Of 12 crystals that contain calcium, the one whose bulk modulus equals 91.72 GPa to within 5.00 GPa is to be identified. Calculations are done singly, with MACE-MPA-0 using MACE. From previous calculations, the following values of the formation energy are known for the candidates.

```
candidate   structure  formation energy (eV/atom)
CaTi2SnO6       Fm-3m                      -2.791
CaBe6CdS8       P-42m                      -0.940
CaEuMn4P4        P2/m                      -0.714
Ca2NbAlO6      P4/mmm                      -3.025
CaGa2Si2O8      P-3c1                      -2.707
SrCaSn2O6       Fm-3m                      -2.283
CaCu2PbSe4        I-4                      -0.558
SrCaZr2O6        Cmmm                      -3.355
CaZrSO2        P4/mmm                      -2.640
CaZn2CdO4        Amm2                      -1.774
Ca2ScNbO6        Pmm2                      -3.126
CaLa2HfZn4       R-3m                      -0.217
```

The choice is guided by a trend seen in earlier results for crystals that contain calcium: where the formation energy is higher, the bulk modulus is mostly lower. First, CaEuMn4P4 was calculated, giving 71.07 GPa. The value lies below the target. The next calculation was for CaBe6CdS8, which has a lower formation energy (-0.940 eV/atom), and the result was 71.28 GPa. The result falls short of the target. The next candidate is therefore CaZn2CdO4, whose formation energy is lower at -1.774 eV/atom. Its result was 92.62 GPa. This identifies the crystal in question, and no further candidates were examined.